Using LDA in CP2K 2026.2, we search 9 single layers for one with an ionisation energy of 4.43 eV, allowing a deviation of 0.20 eV. Candidates are calculated one at a time. For each candidate we already have the band gap from previous calculations:

```
candidate  band gap (eV)
AlSe               1.547
AlS                1.745
BiSbN2F2           1.669
AlTe               1.524
ZrBr2              0.574
MoO3               1.204
MgCl2              5.896
ZnHgCl4            2.601
LaBiS2O            0.751
```

The choice of candidate is guided by earlier results for single layers, in which a larger band gap mostly came with a higher ionisation energy.

First, we calculate BiSbN2F2. The result is 6.81 eV. That is too high. Moving to a smaller band gap, we take ZrBr2, whose band gap is 0.574 eV. Its result is 4.50 eV. Since this is close enough to 4.43 eV, we have found the crystal and stop here after two runs.